**A search for a given minimum direct gap among crystals that contain silicon**

In this exercise, the minimum direct gap of 10 crystals that contain silicon is calculated one at a time with PBEsol in GPAW until one comes within 0.20 eV of 4.41 eV. Structures were not relaxed with the method used here but earlier, with PBE. Below, the known mean atomic mass of each candidate is listed:

```
candidate    structure  mean atomic mass (u)
HfSi5N8            I-4                    31
Si2GeCO8            C2                    22
SiGe2Sn3O12         P2                    40
SiCO4              I-4                    17
Ge2SiN4          I-42d                    33
CrSi2           P6_222                    36
Si3GeO8           P2/m                    24
Si7GeSn2            Cm                    51
SiGeSn2O8         Cmmm                    39
SiGeSn2O8          R3m                    39
```

Earlier results for crystals that contain silicon show that those with a higher mean atomic mass mostly have a smaller minimum direct gap, and this guides the choice.

The first candidate is SiGeSn2O8 (R3m), with a minimum direct gap of 2.18 eV.

That is too low, so the next candidate should have a lower mean atomic mass: HfSi5N8, with 31 u. It gives 3.31 eV.

The result is too low, so the search moves to a lower mean atomic mass. For Si3GeO8, with 24 u, the value is 3.48 eV.

Since the result is too low, we pick a crystal with a lower mean atomic mass, namely SiCO4 (17 u), and get 7.11 eV.

Taking a straight line through the last two points, the target falls at a mean atomic mass of about 22 u. Nearest among the rest is Si2GeCO8 at 22 u, giving 4.42 eV.

This crystal matches the target of 4.41 eV within the tolerance, so it is the one we were looking for.